**The mean nearest-neighbour distance of Al4CuRh (P4/mmm) as the pressure is varied**

Using PBEsol in CP2K 2026.2, we searched for the pressure at which Al4CuRh (P4/mmm) has a mean nearest-neighbour distance of 2.4839 Å, within 0.0040 Å. Only 0, 3, 6, 9 and 12 GPa are available as settings for the runs.

The first run, at 3 GPa, gives 2.5080 Å.

The current result is too high. Because pressure usually brings the atoms closer together, the search moved to 6 GPa, which gave 2.4862 Å. The search stops here, since the result matches 2.4839 Å within the tolerance.